At what biaxial strain in the (0001) plane does the strain normal to the plane of ZnS (P6_3mc) reach -1.478 %, within 0.200 %? To be settled by Stillinger-Weber calculations in LAMMPS. Calculations are limited to the settings -2, -1, +1 and +2 %.

At +1 % the result is -1.099 %. As the value is too high and a crystal that is stretched in a plane usually gets thinner across it, the search moves to +2 %. This gives -2.149 %. No setting meets the tolerance. +1 % and +2 % are neighbours and the target of -1.478 % lies between their results, but neither is close enough. Closest is +1 %, at -1.099 %. A straight line between the two reaches the target at about +1.4 %.